### Dependence of the density of Ni2AsPS2 (P2_1) on biaxial strain in the (001) plane

The question addressed here is at which biaxial strain in the (001) plane the density of Ni2AsPS2 (P2_1) reaches 5.41 g/cm³, within 0.01 g/cm³. It is answered by PBE calculations in VASP. Within the present scheme, calculations are possible exclusively at -2, -1, 0, +1 and +2 %.

A first calculation at 0 % gives 5.34 g/cm³. The current value is too low. It is known that stretching a crystal usually lowers its density. The search therefore moves to -2 %, which yields 5.49 g/cm³. A straight line through the last two runs reaches the target at about -0.9 %. The nearest available setting, -1 %, gives 5.41 g/cm³. The result is within the tolerance, so the search is complete after three runs.